Calculations at the MACE-MPA-0 level with MACE were used to find the strain along [100] under uniaxial stress for which the volume per atom of TaVCN (Pmm2) equals 10.09 Å³ to within 0.01 Å³. The search is limited to the values -1.5, -0.75, 0, +0.75 and +1.5 %, at which calculations can be performed.

At 0 %, a value of 10.13 Å³ was obtained. The value obtained so far was too high. Since stretching a crystal usually gives it more volume, the search moved to -1.5 %, which gave 10.05 Å³.

The target is reached at about -0.75 % according to a straight line through the last two results. At -0.75 %, the closest available setting, 10.09 Å³ was found. Agreement within the tolerance was thereby reached after three runs, and the search was ended.